We want to find, among 14 crystals of space group P4mm, one whose volume per atom is 13.7 Å³ to within 0.7 Å³. Each candidate is calculated in turn with PBE in VASP. We already know the mean atomic mass of every candidate, as the table below shows.

| candidate | mean atomic mass (u) |
|---|---|
| ScSi2O3 | 24.9 |
| Cs3KSb | 111.9 |
| ScB2Sb3 | 72.0 |
| Al2Pt | 83.0 |
| TaAu3P | 160.6 |
| MgSn2N2 | 57.9 |
| MgPtS3 | 63.1 |
| AlH6 | 4.7 |
| KCl | 37.3 |
| Si2Sn5 | 92.8 |
| Mg3Sn2N2 | 48.3 |
| Tb4WO | 139.3 |
| ScSi3 | 32.3 |
| DyMgF | 68.6 |

Since earlier results for crystals of space group P4mm show that a higher mean atomic mass mostly goes with a larger volume per atom, this trend serves as a guide in the search. A first calculation for Mg3Sn2N2 yields a volume per atom of 21.0 Å³. Being above the target, this points to a lower mean atomic mass, so we try ScSi2O3 at 24.9 u. It yields 13.5 Å³. That settles the search: this crystal is the one that was looked for.